## Finding the pressure that gives Al2O3 (R-3c) a target mean nearest-neighbour distance

At which pressure does the mean nearest-neighbour distance of Al2O3 (R-3c) come to 1.862 Å, within 0.002 Å? Calculations with PBEsol in VASP answer the question. The data set contains runs at 0, 5, 10 and 15 GPa only.

The search begins at 10 GPa, which gives 1.838 Å.

The value so far is too low. Since pressure usually brings the atoms closer together, the search moves to 0 GPa, which gives 1.862 Å. That matches the target of 1.862 Å within the tolerance, and the search ends after two runs.